In this example we search among 11 films with (100) faces. The goal is a work function of 4.202 eV, within 0.060 eV. We run PBE calculations in GPAW, one candidate after another.

Before we start, let us look at what is known. Earlier calculations provide the mean nearest-neighbour distance of each candidate. The table lists them.

| candidate | crystal structure | film | mean nearest-neighbour distance (Å) |
|---|---|---|---|
| MnCrB8(100) | C2/m | 8.1 Å | 1.778 |
| VAl3(100) | I4/mmm | 7.5 Å | 2.665 |
| Fe2SiGe(100) | P2_1 | 4.6 Å | 2.346 |
| PdPtF8(100) | C2 | 10.1 Å | 1.916 |
| Ti2Si3Ge(100) | C2 | 4.2 Å | 2.472 |
| NbAl2Ni(100) | I-4m2 | 3.8 Å | 2.538 |
| HfCo2Si2(100) | I4/mmm | 3.7 Å | 2.326 |
| MnGaGe(100) | P4/nmm | 9.9 Å | 2.497 |
| VO2(100) | rutile | 4.6 Å | 1.806 |
| GaSn(100) | I-4m2 | 16.6 Å | 2.932 |
| Nb2As3P(100) | C2/m | 4.6 Å | 2.603 |

Here is a useful pattern from earlier results. Among films with (100) faces, the work function is mostly smaller when the mean nearest-neighbour distance is larger. This guides the search. The search starts at NbAl2Ni(100). There the work function is 3.931 eV. The value lies below the target. The next candidate should have a smaller mean nearest-neighbour distance. Ti2Si3Ge(100) has 2.472 Å, and it gives 4.232 eV. This crystal fits. The search is over.